Using r2SCAN in the unnamed code, we calculate the elastic constant C44 of 15 crystals that contain titanium one at a time until one comes to 202.19 GPa, within 7.00 GPa. The following table summarises what earlier calculations tell us about the formation energy of each candidate.

```json
[
  {"candidate": "Ti3AlGe (Pm-3m)", "formation energy (eV/atom)": 0.23},
  {"candidate": "TiMoN2 (P6_3/mmc)", "formation energy (eV/atom)": -1.08},
  {"candidate": "TiTaAlRh (P4mm)", "formation energy (eV/atom)": -0.48},
  {"candidate": "Li5TiAs2N (P4/mmm)", "formation energy (eV/atom)": -0.82},
  {"candidate": "Ti2VC2N (I4mm)", "formation energy (eV/atom)": -1.19},
  {"candidate": "TiCo2Sn (Heusler)", "formation energy (eV/atom)": -0.39},
  {"candidate": "TiAl10W (P312)", "formation energy (eV/atom)": -0.20},
  {"candidate": "TiV2MoN4 (P3m1)", "formation energy (eV/atom)": -1.16},
  {"candidate": "Ti2V2Si4As3P (I4mm)", "formation energy (eV/atom)": -0.56},
  {"candidate": "Ti3AlC2 (P6_3/mmc)", "formation energy (eV/atom)": -0.93},
  {"candidate": "TiAl2W3C2 (P3m1)", "formation energy (eV/atom)": -0.27},
  {"candidate": "Ti2CuRu (P4/mmm)", "formation energy (eV/atom)": -0.44},
  {"candidate": "Ti2AlCu (P4/mmm)", "formation energy (eV/atom)": -0.25},
  {"candidate": "Ti3CdC (Pm-3m)", "formation energy (eV/atom)": -0.55},
  {"candidate": "Ti4C3N (Pm-3m)", "formation energy (eV/atom)": -1.31}
]
```

Among crystals that contain titanium, a higher formation energy has mostly gone together with a lower elastic constant C44 in earlier results. This helps us decide which candidate to try.

Starting with Ti2CuRu, we get 71.09 GPa. The result is below the target, so we pick a crystal with a lower formation energy. Ti4C3N, at -1.31 eV/atom, gives 208.17 GPa. This is the crystal we were looking for, and the search ends here.